We are looking among 11 crystals of space group R3m for one with a c-axis lattice thermal conductivity at 300 K of 10.4 W/(m K), to within 0.9 W/(m K). Each candidate is calculated separately with r2SCAN in the unnamed code.

The table below lists the mean atomic mass of each candidate, which is already known.

```
candidate    mean atomic mass (u)
Zn5Te4Se                    91.63
Zn5Cd2Te7                  103.21
Al2GaIn2P5                  50.82
Ga2In5N7                    57.97
MgCd4Te3Se2                101.47
GaIn6As7                    91.65
Ga4SbAs2P                   72.68
Ga5As3P2                    63.53
AlGa4As5                    68.05
Al2In3N5                    46.85
AlIn4As5                    86.09
```

A useful guide for crystals of space group R3m: in earlier results, a higher mean atomic mass mostly came with a lower c-axis lattice thermal conductivity at 300 K. We choose candidates with this in mind.

1. We start with Zn5Cd2Te7, which gives 3.9 W/(m K).
2. Too low. The next candidate is Zn5Te4Se, with a lower mean atomic mass of 91.63 u, and it gives 8.9 W/(m K).
3. Fitting a straight line to the last two results gives an estimated mean atomic mass of 88.16 u. AlIn4As5, at 86.09 u, is the best match left. It yields 12.9 W/(m K).

This search ended without a match. Going by the results so far and the rule that guided the search, the crystal we want should have a mean atomic mass between 86.09 u and 91.63 u, but none of the candidates we have not yet tried falls in that range. The closest we came was Zn5Te4Se, at 8.9 W/(m K).